We look for the biaxial strain in the (0001) plane at which the density of ZrSnSe3S (P3m1) reaches 5.094 g/cm³, within 0.020 g/cm³, using r2SCAN+D3(BJ) in VASP. Only the settings -2.4, -1.2, 0, +1.2 and +2.4 % are available for runs.

A first run at +1.2 % returns 5.169 g/cm³. So far the result is too high. Given that stretching a crystal usually lowers its density, +2.4 % is the natural next step, and it gives 5.088 g/cm³. Since this falls within the tolerance, no further run is needed.